# Finding the right pressure for a chosen volume per atom in ScAl2 (cubic Laves)

At which pressure does the volume per atom of ScAl2 (cubic Laves) reach 16.6 Å³, within 0.1 Å³? Calculations with r2SCAN in GPAW can answer this. Runs were possible at a fixed set of settings only. These were 0, 3, 6 and 9 GPa.

At 0 GPa, the calculation gives 18.0 Å³.

The current value is too high. Here the physics helps, since pressure lowers the volume per atom. The next setting is therefore 3 GPa. It gives 17.5 Å³.

A linear estimate puts the target at roughly 8.4 GPa. We try 9 GPa, the nearest setting, and get 16.6 Å³.

That meets the target of 16.6 Å³, so the search is over.

The following table gathers the runs described above, in the order they were done.

| pressure (GPa) | volume per atom (Å³) |
|---|---|
| 0 | 18.0 |
| 3 | 17.5 |
| 9 | 16.6 |